Which biaxial strain in the (001) plane brings MnAlRu2 (Heusler) to the set density

Goal: find the biaxial strain in the (001) plane at which the density of MnAlRu2 (Heusler) reaches 9.37 g/cm³, within 0.01 g/cm³. Calculations with PBEsol in Quantum ESPRESSO 7.5 answer this. The settings open to us are limited to -3, -2, -1 and 0 %.

Run one is at 0 % and gives 9.18 g/cm³. Stretching a crystal usually lowers its density. With the current value too low, that points to −1 %, which gives 9.28 g/cm³. Drawing a straight line through the last two results puts the target near −1.9 %. Next run at −2 %, the nearest available, gives 9.38 g/cm³. The search ends with this run, as the result lies within the tolerance.

All runs above, in order of execution:

| strain (%) | density (g/cm³) |
|---|---|
| 0 | 9.18 |
| −1 | 9.28 |
| −2 | 9.38 |